Calculations with PBEsol, carried out in VASP 6.6.1 for one candidate after another, are used to find which of 8 crystals that contain aluminium has a volume per atom of 21.3 Å³ within 0.4 Å³.

For every candidate the mean atomic mass is known in advance. The values are given below.

| candidate | mean atomic mass (u) |
|---|---|
| Al2Ga5InAs8 (Pm) | 70 |
| Al2GaAsN2 (Cm) | 38 |
| Y3AlN (Pm-3m) | 62 |
| AlCu2Sn (P-6m2) | 68 |
| Al4As3P (P3m1) | 45 |
| AlGa2B3N6 (Cm) | 24 |
| Al2Cu5Ag (R-3m) | 60 |
| Al2CoCu2 (Imm2) | 48 |

Within crystals that contain aluminium, earlier results show the volume per atom mostly rising as the mean atomic mass does, so that a higher mean atomic mass points to a larger volume per atom. This guides the selection.

A first calculation, for AlGa2B3N6, yields a volume per atom of 8.4 Å³. With the last value too low, Y3AlN is taken next, as its mean atomic mass (62 u) is higher. The calculation yields 21.1 Å³. Here the target of 21.3 Å³ is met, and the crystal in question has been found after two runs.